Biaxial strain in its plane as a control on the mean nearest-neighbour distance of CdI2 (single layer)

We sought the biaxial strain in its plane at which the mean nearest-neighbour distance of CdI2 (single layer) reached 3.007 Å to within 0.002 Å, using PET-MAD-S 1.6 calculations in UPET 0.3.1. The search was limited to the settings for which runs were possible, namely 0, +1, +2 and +3 %.

Starting at +2 %, we obtained 3.027 Å.
The result so far was too high. It is known that stretching a crystal usually moves its atoms apart, so 0 % was chosen next and gave 3.007 Å.
The value was within the tolerance, which ended the search.